## Finding a chosen effective hole mass among crystals of space group Immm

Question: which of 10 crystals of space group Immm has an effective hole mass of 1.71 mₑ, within 0.05 mₑ? The effective hole mass is calculated for one candidate at a time, with r2SCAN in VASP 6.6.1.

From previous calculations, the band gap of each candidate is listed below.

```
candidate  band gap (eV)
YSc2N3              0.41
Hf2SiSnO8           3.39
Sc2TeS2             1.13
TiSi3O8             2.25
HfSi3O8             4.28
SiGeSn2O8           2.28
ZrSi3O8             3.77
Sc2GaN3             1.26
Y2Se3               1.72
HfTi2SiO8           2.31
```

Earlier results for crystals of space group Immm show that those with a larger band gap mostly have a larger effective hole mass. This guides the choice.

1. First candidate: SiGeSn2O8, with an effective hole mass of 1.37 mₑ.
2. The result lies below the target. The next candidate therefore has a larger band gap: Hf2SiSnO8, at 3.39 eV, which gives 1.98 mₑ.
3. The result is above target. Next comes HfTi2SiO8, whose band gap is smaller at 2.31 eV, and it gives 1.74 mₑ.

This is the crystal that was looked for, so the search stops here.